Which pressure brings the volume per atom of SiS2 (2H-MoS2 type) to 16.08 Å³ within 0.20 Å³? PBE+D3(BJ) runs in the unnamed code decide it. Runs are possible only at -1, 0, 0.9, 2.1, 4.5, 9, 15, 22.5 and 30 GPa.

Run 1, at 0 GPa, gives 17.50 Å³.

Value too high. Because pressure lowers the volume per atom, the search moves to 2.1 GPa. Result: 16.70 Å³.

The last two points, joined by a straight line, give about 3.73 GPa. Closest available is 4.5 GPa, giving 16.08 Å³.

This is within tolerance, and the search ends after three runs.

Below is every run from this text, in run order.

| pressure (GPa) | volume per atom (Å³) |
|---|---|
| 0 | 17.50 |
| 2.1 | 16.70 |
| 4.5 | 16.08 |